Search among films with (11-20) faces for a crystal with a set electron affinity

It is to be found which of 12 films with (11-20) faces reaches an electron affinity of 2.39 eV to within 0.08 eV. For this, PBE calculations in SIESTA are run on one candidate at a time. Before the values were calculated, the structures were relaxed with PBEsol.

The following table lists the band gap of the candidates, taken from earlier calculations.

| candidate | crystal structure | film | band gap (eV) |
|---|---|---|---|
| Mg4GaBi(11-20) | R-3m | 4.7 Å | 0.3 |
| Pb5Te4Se(11-20) | R-3m | 4.5 Å | 1.2 |
| Al2Ga4BiSbP4(11-20) | – | 8 Å, Bi at the surface | 0.9 |
| Zn2HgTe2Se(11-20) | P3m1 | 6.4 Å | 1.7 |
| Ca4Sb2Se(11-20) | P-6m2 | 12.4 Å | 1.1 |
| ScGaN2(11-20) | P3m1 | 10.1 Å | 2.0 |
| Si2Ge3Sn(11-20) | P3m1 | 6.1 Å, H-capped | 1.6 |
| AlIn2Sb2As(11-20) | P3m1 | 6.6 Å | 0.3 |
| MgZn2CdS4(11-20) | P3m1 | 5.9 Å | 2.9 |
| GaSb(11-20) | wurtzite | 6.5 Å | 0.5 |
| LiTaO3(11-20) | R3c | 5.1 Å | 3.9 |
| ZnCdTe2(11-20) | R3m | 4.4 Å | 2.5 |

The selection is guided by a trend seen in earlier results for films with (11-20) faces: where the band gap is larger, the electron affinity is mostly smaller.

A first calculation was made for Zn2HgTe2Se(11-20), giving 3.39 eV. That is too high, so the next candidate should have a larger band gap: MgZn2CdS4(11-20), with a band gap of 2.9 eV. It gives 3.26 eV. The last result lies above the target, which points to a crystal with a larger band gap. LiTaO3(11-20), at 3.9 eV, produces 2.35 eV. This crystal is therefore taken to be the one sought, and the search is concluded after three runs.